### Screening crystals that contain lithium for a target bulk modulus

This search looks among 13 crystals that contain lithium for one whose bulk modulus is 150 GPa within 1 GPa, calculating candidates one by one with PET-MAD-S 1.6 in UPET. The candidates and their mean nearest-neighbour distances, known from earlier calculations, are listed below.

| candidate | structure | mean nearest-neighbour distance (Å) |
|---|---|---|
| LiCd | Fd-3m | 2.888 |
| NaLiCo2O4 | R-3m | 1.993 |
| Li4AgBr5 | R-3m | 2.756 |
| LiBe2GePb | P4/nmm | 2.545 |
| Li2BrCl | P4/mmm | 2.649 |
| Li2ZnAl | F-43m | 2.675 |
| NaLi2F3 | P2/m | 2.086 |
| Li2PbSbP | P4mm | 2.686 |
| LiMg7 | Im-3m | 3.057 |
| LiGa2 | fluorite | 2.543 |
| Li5CdAg6Sn4 | Fmm2 | 2.905 |
| Na3Li3Sb2 | P3m1 | 2.921 |
| Li3TlTe2Se | P4/mmm | 2.872 |

Earlier results for crystals that contain lithium show that those with a larger mean nearest-neighbour distance mostly have a lower bulk modulus, and this guided the choice of candidates. The search starts with LiCd, for which the bulk modulus is 41 GPa. The result is below the target, so NaLiCo2O4, with a smaller mean nearest-neighbour distance of 1.993 Å, is calculated next and gives 149 GPa. Since this result lies within the tolerance, the crystal is the one sought, and no further candidates were needed.